This search covered 13 crystals that contain aluminium and sought a maximum zone-centre phonon frequency without LO shift of 295.31 cm⁻¹, within 10.00 cm⁻¹. Each candidate was calculated individually with r2SCAN using VASP. The following table lists the candidates together with their mean nearest-neighbour distance, taken from earlier calculations.

```
candidate             mean nearest-neighbour distance (Å)
TaAl3 (I4/mmm)                                      2.711
Ga3AlAs4 (I-42m)                                    2.454
NbAl6W (P4/mmm)                                     2.699
AlIn3As3P (P3m1)                                    2.534
Al4PN3 (P-43m)                                      1.990
AlIn2P3 (Imm2)                                      2.428
Al2Au (antifluorite)                                2.600
MgAl2 (CdI2 type)                                   2.861
Al2CO (R-3m)                                        1.948
Al3SbAsP (Cm)                                       2.443
AlNi (Pmmn)                                         2.458
Al3Pt5 (Cmmm)                                       2.603
AlSbAs2 (P-4m2)                                     2.551
```

Earlier results for crystals that contain aluminium showed that those with a larger mean nearest-neighbour distance mostly had a lower maximum zone-centre phonon frequency without LO shift. This trend guided the choice of candidates.

1. The search started with AlIn2P3 and obtained 422.16 cm⁻¹.
2. Since the value exceeded the target, the next candidate was chosen with a larger mean nearest-neighbour distance. The calculation for TaAl3 (2.711 Å) yielded 368.78 cm⁻¹.
3. This result was too high, so a crystal with a larger mean nearest-neighbour distance was taken next: MgAl2, with 2.861 Å, gave 294.99 cm⁻¹.

The search among crystals ended here, as this candidate matched the target within the tolerance.